The goal is a density of 7.094 g/cm³ for YInN2 (P-3m1), within 0.020 g/cm³. We vary the pressure and calculate with PET-OMat-S in UPET. Calculations are available only at 0, 2, 4, 6 and 8 GPa.

The first run, at 0 GPa, gives 6.926 g/cm³.

The current result is too low. It is known that pressure raises the density. The search therefore moves to 2 GPa, which gives 7.014 g/cm³.

A straight line through the last two points meets the target near 3.8 GPa. We take 4 GPa, the nearest setting, which gives 7.098 g/cm³.

The result lies within the tolerance. The search ends after three runs.